At which thickness of a film with (010) faces does the band gap of AlGa2N3 (Imm2) reach 1.994 eV, to within 0.010 eV? Calculations with PBE in Quantum ESPRESSO can answer that. The calculations can only be run at a fixed set of settings: 4.8, 9.5, 14.3 and 19.1 Å.

The first run, at 4.8 Å, gives 1.273 eV.

With the first run at a limit of the range and its value too low, the remaining candidates all lie on one side. Trying 14.3 Å next gives 1.995 eV. This lands close enough to the target of 1.994 eV, and the search stops there.